The question: which of 13 crystals of space group R-3m that contain tellurium has a band gap of 2.0 eV, within 0.1 eV? The band gap is calculated with r2SCAN in the unnamed plane-wave code, for one candidate at a time.

Each candidate's volume per atom is already known from earlier work. Here they are.

\begin{tabular}{lr}
\hline
candidate & volume per atom (Å³) \\
\hline
ScAgTe2 & 26.9 \\
GaGeTe & 28.7 \\
Sr2TeSe & 34.2 \\
Te2S3 & 24.9 \\
SrCaTe2 & 35.0 \\
BiTe & 33.3 \\
LuAgTe2 & 28.4 \\
Ba2TeS & 38.2 \\
Sr2TeO & 26.1 \\
Ge2TeS & 23.1 \\
LaCuTe2 & 29.3 \\
Te & 32.4 \\
As2Te & 24.1 \\
\hline
\end{tabular}

Earlier results for crystals of space group R-3m that contain tellurium show a pattern. Those with a larger volume per atom mostly have a larger band gap. This guides our choice. Our first choice is BiTe. The calculation gives 0.0 eV. That is too low. So we pick a crystal with a larger volume per atom: Ba2TeS, whose volume per atom is 38.2 Å³. It gives 2.0 eV. That matches 2.0 eV. The search ends after two runs.